The question addressed was which of 10 crystals of space group Pnnm attains a maximum zone-centre phonon frequency without LO shift of 294 cm⁻¹, within 10 cm⁻¹. The maximum zone-centre phonon frequency without LO shift was calculated successively for single candidates, using PBEsol with the unnamed code.

For each candidate, the mean nearest-neighbour distance was determined in earlier calculations. These values are listed in the following table.

```
candidate  mean nearest-neighbour distance (Å)
GaS                                       2.32
NbMoN2                                    2.18
HfMoN2                                    2.22
TiMoN2                                    2.13
MgNb2S4                                   2.47
FeP2                                      2.21
SrCl2                                     2.87
AlS                                       2.30
GaSe                                      2.45
Pt2B                                      2.15
```

For crystals of space group Pnnm, it was found earlier that the maximum zone-centre phonon frequency without LO shift is mostly lower where the mean nearest-neighbour distance is larger. This trend is used in selecting candidates. SrCl2 was calculated first, yielding a maximum zone-centre phonon frequency without LO shift of 230 cm⁻¹. A result below the target was obtained, so GaSe was selected, having a smaller mean nearest-neighbour distance of 2.45 Å. The calculation gave 292 cm⁻¹. This crystal meets the tolerance and is recorded as the result of the search, which required two runs.